Target density of Ga2CO (P3m1): scan over pressure

The question was at which pressure the density of Ga2CO (P3m1) would come to 5.81 g/cm³, with a tolerance of 0.02 g/cm³. Calculations with PET-MAD-S 1.6 in UPET were used to answer it. Runs were limited to 0, 2.5, 5, 7.5 and 10 GPa, and the answer was sought among these settings only.

A first run was made at 7.5 GPa. It gave 5.91 g/cm³.

Because pressure raises the density, a value that was too high pointed towards 5 GPa. The run at 5 GPa gave 5.82 g/cm³.

This met the requirement, and no further runs were made.